Problem: which of 12 crystals that contain gallium has a volume per atom of 10.5 Å³, within 0.6 Å³? We calculate the volume per atom one candidate at a time, with LDA in CP2K.

The mean atomic mass of each candidate is already known. It is listed below.

| candidate | mean atomic mass (u) |
|---|---|
| Zn3GaNi3Sb (Amm2) | 70 |
| GaIn4Sb2As3 (Cm) | 100 |
| Sc6GaInN8 (C2/m) | 35 |
| Al2GaN3 (I4/mmm) | 28 |
| GaP (WC type) | 50 |
| Al2Ga5Sb4P3 (R3m) | 70 |
| Ga2InN3 (P-3m1) | 49 |
| GaAg2BSe2S2 (C2) | 65 |
| Al2Ga2SbP3 (Pm) | 51 |
| TiGa (P4/nmm) | 59 |
| Sc2Al2GaAs5 (Imm2) | 59 |
| Ga3Bi2P (Imm2) | 110 |

Earlier results give us a guide for crystals that contain gallium. The mean atomic mass and the volume per atom mostly rise together in them. So a higher mean atomic mass points to a larger volume per atom. A first calculation for GaP yields a volume per atom of 16.8 Å³. We are above the target. We therefore move to a lower mean atomic mass. The candidate Al2GaN3 has 28 u and gives 8.5 Å³. A linear estimate from the last two results suggests a mean atomic mass of about 33 u. Among those left, Sc6GaInN8 is nearest, at 35 u. Its result is 10.9 Å³. That is close enough to 10.5 Å³. This crystal is our answer.